# Finding the strain along [001] under uniaxial stress that gives TiMo (Cmmm) a chosen maximum zone-centre phonon frequency without LO shift

For TiMo (Cmmm), we look for the strain along [001] under uniaxial stress at which the maximum zone-centre phonon frequency without LO shift comes to 232.54 cm⁻¹, within 0.40 cm⁻¹. Each run is a calculation with PET-OMAD-S in UPET 0.3.1. Calculations are available only at the following settings: -1.5, 0, +1.5 and +3 %.

Our starting point is 0 %, which gives 235.30 cm⁻¹. Too high, then. One result alone does not show the direction, so the next run is at -1.5 %. The result is 239.63 cm⁻¹. Taking the last two runs and joining them with a straight line, we expect the target at roughly +1.0 %. The closest available setting, +1.5 %, gives 232.46 cm⁻¹. This lies close enough to the target, and we stop here.